**How I found the strain along [001] under uniaxial stress for a chosen density in HfCrFe2 (P4/mmm)**

To find the strain along [001] under uniaxial stress that brings the density of HfCrFe2 (P4/mmm) to 10.81 g/cm³ (within 0.01 g/cm³), I ran a series of PBE calculations in GPAW 26.7.0. The only settings I can do runs at are -3.6, -2.4, -1.2 and 0 %.

I started at 0 % and got 10.69 g/cm³.

The current value is too low. I went to -2.4 % because stretching a crystal usually lowers its density, and that run returned 10.77 g/cm³.

Linearly, the last two runs point to about -3.6 %. I used -3.6 %, the nearest available setting, which comes out at 10.80 g/cm³.

Since this is within the tolerance, I ended the search here.